## Looking for the pressure that gives GeO2 (rutile) the wanted minimum optical phonon frequency

At which pressure does the minimum optical phonon frequency of GeO2 (rutile) come to 131 cm⁻¹, give or take 1 cm⁻¹? We answer this with PBEsol runs in VASP. The available settings are limited to 0, 2.5, 5, 7.5 and 10 GPa, and the answer must be sought among these.

We started at 5 GPa and got 143 cm⁻¹. Above target. A second run at 2.5 GPa should show the direction. It gives 147 cm⁻¹. The linear estimate says about 12.5 GPa. We ran the nearest available setting, 10 GPa, and got 132 cm⁻¹. Close enough to 131 cm⁻¹, so we're done.

Here are all the runs from above, in the order they were made:

```
pressure (GPa)  min. optical phonon at Γ (cm⁻¹)
5                                           143
2.5                                         147
10                                          132
```